Among 10 crystals of space group Fm-3m that contain oxygen, I look for one with a minimum direct gap of 0.486 eV, allowing 0.080 eV either way. Each candidate is calculated separately with WC in SIESTA. The geometries were fixed in advance by a relaxation with r2SCAN, and these calculations used them as they were.

The following list shows the mean atomic mass of all candidates, which is available before the search begins.

```
candidate	mean atomic mass (u)
Li2NbVO6	25
Ba2HfTiO6	60
BaSrHf2O6	68
ZrHfPb2O6	78
ZrTiPb2O6	65
Ba2YNbO6	55
ZrSnPb2O6	72
Ba2TiSnO6	54
Li2TaNbO6	38
Li2NbBiO6	41
```

Within crystals of space group Fm-3m that contain oxygen, the earlier data show that a higher mean atomic mass usually means a larger minimum direct gap. This guides which crystal I look at next.

First I calculate ZrHfPb2O6, which gives 2.298 eV. Since the value is too high, I choose a crystal with a lower mean atomic mass, namely Li2NbBiO6 at 41 u. Its result is 0.801 eV. A linear estimate based on the last two results points to a mean atomic mass of about 33 u. With 38 u, Li2TaNbO6 is the closest candidate left. It gives 1.831 eV. With Li2TaNbO6 the value moved the wrong way, which shows that the mean atomic mass is not the only thing that matters. The search goes on. To bring the value down, I go to a crystal with a lower mean atomic mass: Li2NbVO6 (25 u). It gives 0.535 eV. This crystal meets the requirement, so no further candidates need to be checked.